The thickness of a film with (010) faces at which the electron affinity of Ca2ZrSnS6 (P2_1/c) equals 4.45 eV within 0.04 eV is sought. Calculations are carried out with PBEsol in VASP 6.6.1. The available settings are limited to 3.5, 7, 10.5 and 14 Å, and no runs are possible at other values.

At 10.5 Å, a value of 5.16 eV is obtained in the first run. With the value too high and the direction unknown, the next run is placed at 3.5 Å, where 4.43 eV is found. This result is accepted as within the tolerance, and the search is concluded.